# Finding the biaxial strain in the (0001) plane at which PbI2 (CdI2 type) reaches a target density

For PbI2 (CdI2 type), the aim is to find the biaxial strain in the (0001) plane at which the density comes to 6.326 g/cm³, within 0.010 g/cm³, using SevenNet-l3i5+D3(BJ) calculations in SevenNet. Within this work, runs are possible at -3.6, -2.4, -1.2 and 0 % and at no other settings.

The first run, at -1.2 %, gives 6.157 g/cm³. It is known that stretching a crystal usually lowers its density. With the present value too low, the next run therefore uses -3.6 %, which yields 6.332 g/cm³. This is within the tolerance, so the search ends here.